Using rSCAN in GPAW, we determined the strain along [0001] under uniaxial stress required for the band gap of LuZnAgP2 (P3m1) to equal 0.65 eV within 0.01 eV. Prior to these calculations, all structures were relaxed with PBEsol. Runs are available at -1, 0, +1 and +2 % and at no other settings.

The first calculation, at +2 %, gave 0.70 eV. An extreme setting was used for the first run, and its value exceeded the target. The remaining candidates therefore all lay to one side of it. Moving to +1 % gave 0.68 eV.

The change was in the correct direction but insufficient, and we therefore proceeded to 0 %, which yielded 0.65 eV. The result is within the tolerance, and no further runs were needed. In total the search took three runs.